The question for Zn2GeSnO6 (R3) is which biaxial strain in the (0001) plane puts its mean nearest-neighbour distance at 1.9405 Å, allowing 0.0010 Å either way. We find out with rigid-ion Morse calculations in LAMMPS. Only the settings 0, +0.75, +1.5 and +2.25 % were available for the calculations.

Starting with 0 %, we get 1.9308 Å. The value so far is too low. Since stretching a crystal usually moves its atoms apart, the next setting should lie on the side that corrects this, so we try +1.5 %, which gives 1.9429 Å. The target lies between the results at 0 % and +1.5 %, so we try +0.75 %, which lies between them. It gives 1.9367 Å. Between the neighbouring settings +0.75 % and +1.5 %, the result passes from one side of 1.9405 Å to the other, yet neither value is within the tolerance. We therefore keep +1.5 %, which gives 1.9429 Å. A straight line through the two results suggests that the target would be met at about +1.21 %.

The table below lists all the runs described above, in the order in which they were made.

| strain (%) | mean nearest-neighbour distance (Å) |
|---|---|
| 0 | 1.9308 |
| 1.5 | 1.9429 |
| 0.75 | 1.9367 |